# Searching crystals of space group I4/m for a wanted elastic constant C12

We want to find which of 9 crystals of space group I4/m has an elastic constant C12 of 48.28 GPa, within 8.00 GPa. We calculate the elastic constant C12 for one candidate at a time with SevenNet-l3i5 in SevenNet.

The following table shows the formation energy of the candidates, which earlier calculations provide.

```json
[
  {"candidate": "Ti4CrN5", "formation energy (eV/atom)": -1.48},
  {"candidate": "Zr4CrN5", "formation energy (eV/atom)": -1.37},
  {"candidate": "Nb4VN5", "formation energy (eV/atom)": -0.93},
  {"candidate": "Ta4VN5", "formation energy (eV/atom)": -0.98},
  {"candidate": "CoNi4", "formation energy (eV/atom)": 0.00},
  {"candidate": "Hf4CrN5", "formation energy (eV/atom)": -1.47},
  {"candidate": "Sr4CaO5", "formation energy (eV/atom)": -2.76},
  {"candidate": "Ba2SnPbO6", "formation energy (eV/atom)": -1.93},
  {"candidate": "Ba4CaO5", "formation energy (eV/atom)": -2.54}
]
```

Among crystals of space group I4/m, a higher formation energy mostly goes with a higher elastic constant C12, according to earlier results. This guides which candidate I pick next.

For the first candidate, Zr4CrN5, we obtain 152.18 GPa.

To bring the result down, we look for a crystal with a lower formation energy. Ba4CaO5, at -2.54 eV/atom, gives 45.75 GPa.

The search stops here, after two runs, because this crystal meets the target closely enough.